# Matching the density of Al3In3P2N4 (P3m1) to a target by changing the pressure

The aim is to find the pressure at which Al3In3P2N4 (P3m1) has a density of 4.84 g/cm³, to within 0.02 g/cm³. Calculations use PBE in GPAW 26.7.0. Calculations can be done at 0, 3, 6 and 9 GPa only.

A first calculation at 9 GPa yields 4.95 g/cm³.
The last result is too high, and pressure raises the density. The next setting is 6 GPa. It yields 4.84 g/cm³.
This is within the tolerance, so the search ends.